# Screening crystals that contain calcium for a wanted minimum direct gap

Which of 15 crystals that contain calcium has a minimum direct gap of 3.6 eV, within 0.1 eV? To answer this, candidates are calculated one after another with HSE06 in VASP. The calculations used crystal structures that had been relaxed beforehand with PBE. Below, the table lists the mean atomic mass of each candidate, which is already known.

| candidate | structure | mean atomic mass (u) |
|---|---|---|
| Ca3GeS | Pm-3m | 44.98 |
| CaSc2Si2O8 | P-3c1 | 24.17 |
| CaO | rock salt | 28.04 |
| BaCaRe2H18 | P-3m1 | 25.82 |
| Ca2PbCl6 | P-3m1 | 55.56 |
| CaS | rock salt | 36.07 |
| CaCdF4 | P4/mmm | 38.08 |
| Ca2I2O | Cmmm | 69.99 |
| Ca2ScNbO6 | P4/mmm | 31.40 |
| CaTe | rock salt | 83.84 |
| CaSc2ZrO6 | R3 | 31.72 |
| CaF2 | Pnma | 26.02 |
| SrCaTeS | R3m | 71.84 |
| CaSe | rock salt | 59.52 |
| CaSc2HfO6 | R3 | 40.45 |

For crystals that contain calcium, earlier results show that a higher mean atomic mass mostly goes with a smaller minimum direct gap, and the choice of candidates followed this trend.

The first candidate is CaF2, and its minimum direct gap comes out as 9.6 eV.

Since the value is too high, the next candidate is CaTe, with a higher mean atomic mass of 83.84 u. Its result is 3.6 eV.

This is within the tolerance, and the search ended after two runs with this crystal.